The question is this. At which pressure does the density of NbSbO4 (Cmmm) reach 5.952 g/cm³, within 0.020 g/cm³? Calculations with PBEsol in the unnamed plane-wave code will answer it. Calculations are available only at the following settings: 0, 4, 8 and 12 GPa.

A first calculation at 0 GPa yields 5.796 g/cm³. The current value is too low. We recall that pressure raises the density. This points to 4 GPa as the next setting, and the calculation gives 5.946 g/cm³. The result is close enough to 5.952 g/cm³. The search is complete after two runs.